Find which of 12 crystals of four elements has an effective hole mass within 0.080 mₑ of 1.149 mₑ. Each candidate is calculated in turn, using PBE in Quantum ESPRESSO. Before these calculations, the structures were relaxed with LDA.

Earlier calculations give the band gap of each candidate, listed below.

```
candidate,structure,band gap (eV)
YScGaN3,P3m1,0.8
LuGaIn2O6,R3,2.4
BaSrZr2O6,Amm2,3.4
AlGaIn2O6,R3,2.4
Sc2AlInN4,Pmmm,0.9
TaAlGe2O6,Fm-3m,2.1
AlCdS2Cl,P2/m,1.4
CsKH2F4,I422,6.7
Rb2TeBr3Cl3,Fmm2,1.9
BaZr2PbO6,Amm2,3.5
SrLi2GeS4,I-42m,2.1
InCdS2Cl,P2/m,0.8
```

Earlier results suggest that, for crystals of four elements, a larger band gap usually comes with a larger effective hole mass, so we choose accordingly.

Candidate 1 is CsKH2F4, with an effective hole mass of 2.328 mₑ. Too high, so BaZr2PbO6 is tried next, with its smaller band gap of 3.5 eV. Result: 1.642 mₑ. A linear estimate from the last two results gives a band gap of roughly 1.2 eV. The closest remaining candidate is AlCdS2Cl, at 1.4 eV, which gives 0.775 mₑ. The value is too low. Moving to a larger band gap, LuGaIn2O6 (2.4 eV) gives 2.389 mₑ. Linearly, the target corresponds to a band gap of about 1.6 eV. Among the remaining crystals, Rb2TeBr3Cl3, with 1.9 eV, is nearest. It gives 1.151 mₑ. The result agrees with the target of 1.149 mₑ within the tolerance, so this is the crystal sought.